## Tuning the density of CsO2 (I4/mmm) by biaxial strain in the (001) plane

The search concerns CsO2 (I4/mmm) and asks which biaxial strain in the (001) plane brings its density to 3.864 g/cm³, within 0.010 g/cm³. The answer is obtained from SevenNet-l3i5 calculations in SevenNet 0.13.0. Calculations are available only at -2, -1, 0, +1 and +2 %.

Starting at −1 %, the calculation gives 3.800 g/cm³. Stretching a crystal usually lowers its density, as is known. As the value so far is too low, the search continues with −2 %, which produces 3.868 g/cm³. The value is thus close enough to the target of 3.864 g/cm³, and the search concludes.